# Search over biaxial strain in the (001) plane for a target mean nearest-neighbour distance of ZrPtSi (Pnma)

Using MACE with MACE-MPA-0, we change the biaxial strain in the (001) plane for ZrPtSi (Pnma) until its mean nearest-neighbour distance lies within 0.002 Å of 2.564 Å. Runs can be done only at -3, -1.5, 0, +1.5 and +3 %.

We start at −1.5 % and obtain 2.576 Å. The value so far is too high. Since stretching a crystal usually moves its atoms apart, the next setting is −3 %, which gives 2.563 Å. The target is met at −3 %, with 2.563 Å, after two runs in total. By interpolation, the setting for exactly 2.564 Å is about −2.88 %.